Which of 13 crystals of space group P4/mmm has a Young's modulus of 42 GPa, within 6 GPa? To answer this, the Young's modulus is calculated for one candidate at a time with SevenNet-l3i5 in SevenNet 0.13.0.

Known from earlier calculations, the mean nearest-neighbour distance of the candidates is as follows.

```
candidate,mean nearest-neighbour distance (Å)
Cs2HgPBr6,2.933
GaAlP2,2.537
Nb3SnPb2O9,2.220
Cu6PdSn,2.644
Ba2SnPbO6,2.282
SrNb2PbO6,2.207
Ca2TiNbO6,2.115
Ba3ZrSn2O9,2.269
Cu6SnSb,2.731
Fe2Ni5Pt,2.508
Sr6GaBiO2,2.800
TaCo2Ir,2.635
LiLaTa2O6,2.172
```

Guided by earlier results for crystals of space group P4/mmm, in which a larger mean nearest-neighbour distance mostly came with a lower Young's modulus, the search picks its candidates accordingly. As a starting point, TaCo2Ir is calculated, giving a Young's modulus of 189 GPa. Because the last result is too high, Cs2HgPBr6 is chosen next for its larger mean nearest-neighbour distance, 2.933 Å. It yields 29 GPa. A smaller mean nearest-neighbour distance is needed after this low result, and Sr6GaBiO2, at 2.800 Å, is calculated next, giving 44 GPa. In total three runs were needed to find the crystal that was looked for.